**Picking a crystal by minimum direct gap among crystals of space group P3m1**

The question is which of 12 crystals of space group P3m1 has a minimum direct gap of 2.73 eV, within 0.10 eV. I calculated the minimum direct gap with PW91 in SIESTA 5.4.2, one candidate at a time. Before these calculations, the structures had been relaxed with PBEsol, which is another method.

For each candidate, the mean atomic mass is already available:

| candidate | mean atomic mass (u) |
|---|---|
| Al5GaSb6 | 77.9 |
| SiSnC2 | 42.7 |
| AlGa2AsP2 | 50.5 |
| GeSiC2 | 31.2 |
| TiSiSn2O8 | 36.8 |
| Al5GaAs6 | 54.5 |
| AlGa4BN6 | 33.4 |
| SiGeSn4O8 | 50.3 |
| Mg4SiGeO8 | 23.3 |
| Al5GaP6 | 32.5 |
| Al5GaN6 | 24.1 |
| Si7Ge5 | 46.6 |

Among crystals of space group P3m1, the earlier data show mean atomic mass and minimum direct gap mostly moving in opposite directions: a higher mean atomic mass usually means a smaller minimum direct gap. The choice of candidates follows that.

1. The first calculation is for AlGa4BN6. It gives 2.55 eV.
2. That's too low, so next is a crystal with a lower mean atomic mass: GeSiC2, at 31.2 u. It gives 2.73 eV.

It's within the tolerance, so this is the one. Total: two runs.